## Search over pressure for a target density in WMo3Se2S6 (Cm)

Goal: find the pressure at which the density of WMo3Se2S6 (Cm) reaches 6.59 g/cm³, within 0.03 g/cm³. Calculations with PBE+D3(BJ) in VASP are used to answer this. Available settings for the runs: 0, 2, 4 and 6 GPa, and no others.

At 0 GPa, the first calculation returns 6.35 g/cm³. Current result is too low, and pressure raises the density. That points to 4 GPa, which comes out at 6.74 g/cm³. A straight line through the last two runs reaches the target near 2.5 GPa. The nearest available setting is 2 GPa, which gives 6.57 g/cm³. This meets the tolerance. Search finished.

The table below collects every run so far, in order of execution.

| pressure (GPa) | density (g/cm³) |
|---|---|
| 0 | 6.35 |
| 4 | 6.74 |
| 2 | 6.57 |